Calculations with HSE06 in PySCF, carried out for one candidate at a time, are used to find which of 13 crystals of three elements has a minimum direct gap of 1.25 eV within 0.20 eV. The calculations start from structures that had already been relaxed with LDA. For each candidate, the mean atomic mass is available in advance:

```
candidate                  mean atomic mass (u)
CuSbCl4 (P2/m)                            54.52
SrClF (half-Heusler)                      47.36
BaZrO3 (cubic perovskite)                 55.31
CdZnS2 (P-4m2)                            60.48
Al2CdTe4 (I-4)                            96.68
CuSbI4 (P2/m)                            115.48
In2SbP (P-4m2)                            95.59
CuSbBr4 (P2/m)                            84.15
Cd3TeS2 (P3m1)                            88.16
ZnHg3Te4 (P-4m2)                         147.19
BaHI (P4/nmm)                             88.41
In4SbP3 (P-43m)                           84.25
PbClF (half-Heusler)                      87.22
```

Among crystals of three elements, a higher mean atomic mass has in earlier results mostly gone together with a smaller minimum direct gap, and the selection follows this relation. The first candidate is Cd3TeS2, with a minimum direct gap of 0.57 eV. This is too low, so a crystal with a lower mean atomic mass is taken next: CuSbBr4, whose mean atomic mass is 84.15 u. It gives 1.35 eV. This crystal thus meets the target of 1.25 eV within the tolerance and ends the search after two runs.